### Screening of crystals that contain molybdenum for Young's modulus

The search seeks, among 15 crystals that contain molybdenum, one with a Young's modulus of 178.5 GPa to within 10.0 GPa, calculating each candidate in turn with PET-OMat-S in UPET.

The table lists the formation energy of each candidate as obtained in earlier calculations.

```
candidate	formation energy (eV/atom)
HfMoN2 (P312)	-0.96
MoSn3S8 (R-3m)	-0.38
Ti2V3Mo3 (Pmm2)	-0.05
Ta2ReMoP4 (P3m1)	-0.66
CoNiMo2Si8 (P2/m)	-0.21
Ti2CrMo5N8 (P3m1)	-0.74
Nb2Mo3 (C2/m)	-0.07
ZrHf2MoN4 (P3m1)	-1.16
Nb2CrMoN2 (P2_1/m)	-0.69
TaMoC2 (P-3m1)	-0.13
Ta2WMo3 (P4/mmm)	-0.15
Nb3AlAgMo3 (Pmm2)	0.05
TiNbMoC2 (R3m)	-0.53
CrMoN2 (P6_3/mmc)	-0.50
NiPt4Mo2Si5 (Pm)	-0.47
```

Earlier results for crystals that contain molybdenum show that those with a higher formation energy mostly have a lower Young's modulus, which guides the choice of candidates.

Ta2ReMoP4 is taken first and gives 302.3 GPa. Too high, so the search turns to a higher formation energy, choosing MoSn3S8 (−0.38 eV/atom), which gives 53.5 GPa. From the last two results, a linear estimate gives a formation energy of about −0.52 eV/atom. The closest candidate left is TiNbMoC2 (−0.53 eV/atom), which gives 292.1 GPa. A straight line through the last two results puts the target at a formation energy of about −0.46 eV/atom. Of those left, NiPt4Mo2Si5 comes nearest (−0.47 eV/atom) and gives 187.9 GPa. The search ends here, as this crystal fulfils the requirement.